The target is a minimum direct gap of 3.494 eV for MgS (rock salt), with a tolerance of 0.020 eV. The biaxial strain in the (001) plane is varied, and each setting is calculated with PBEsol in VASP 6.6.1. Only the values -1.5, -0.75, 0, +0.75 and +1.5 % can be sampled in the calculations.

At 0 %, the first run gives 3.706 eV.

This is too high. One run does not show which way to go, so a second run is made at −1.5 %. It gives 3.820 eV.

The direction was wrong. A run on the other side, at +0.75 %, gives 3.603 eV.

The last two runs, joined by a straight line, point to about +1.88 %. At +1.5 %, the nearest available setting, the result is 3.501 eV.

This is within the tolerance of the target. The search ends here.